Finding the strain along [100] under uniaxial stress that gives PbSbS2Br (C2/m) a chosen band gap

For PbSbS2Br (C2/m), the task is to find the strain along [100] under uniaxial stress at which the band gap equals 1.07 eV to within 0.01 eV. The runs below are WC calculations done in SIESTA 5.4.2. Keep in mind that the settings are fixed in advance. Only -1, 0, +1 and +2 % can be used.

At -1 %, the first run gives a value of 1.02 eV. The first run was made at an extreme setting, and the result was below the target. This leaves settings on one side only. We therefore try +1 % next and obtain 1.12 eV.

A straight line through the last two runs reaches the target at about 0.0 %. The nearest available setting is 0 %, which gives 1.07 eV. With this result close enough to 1.07 eV, the search ends after three runs.